Finding the biaxial strain in the (001) plane that gives C (diamond) a chosen mean nearest-neighbour distance

My aim was to find the biaxial strain in the (001) plane for which the mean nearest-neighbour distance of C (diamond) comes to 1.527 Å with an accuracy of 0.001 Å. I did this with MEAM in LAMMPS. The settings available to me were -3, -2, -1 and 0 %, and no others.

I began with a run at 0 %, which gave 1.540 Å. The value so far was too high. Since stretching a crystal usually moves its atoms apart, I moved to -1 %, which gave 1.535 Å. A linear estimate from the last two runs put the target at about -2.6 %. I could not use that value exactly, so I ran -3 % instead and obtained 1.527 Å. Since this lies within the tolerance, I took it as the final result and stopped.

All of the runs from this section are summarised below in the order they were made.

| strain (%) | mean nearest-neighbour distance (Å) |
|---|---|
| 0 | 1.540 |
| -1 | 1.535 |
| -3 | 1.527 |